To find the thickness of a film with (100) faces that gives TaMo2 (Fmmm) a density of states near the Fermi level of 1.51 states/eV per atom (within 0.02 states/eV per atom), we ran a series of PBEsol calculations in VASP. Only the settings 4.8, 6.3, 7.9 and 9.5 Å can be used here, so any value in between has to be judged from these runs.

We start at 9.5 Å. This gives 1.03 states/eV per atom. Starting from an extreme setting, the first result was too low. Settings on that side are exhausted by definition, so we move inward to 7.9 Å. The result there is 1.12 states/eV per atom.

The last step went the right way but not far enough. Going further, to 6.3 Å, gives 1.35 states/eV per atom. We moved toward the target but did not reach it, so we continue to 4.8 Å. The result is 1.51 states/eV per atom. That meets the target within the tolerance, which ends the search after four runs.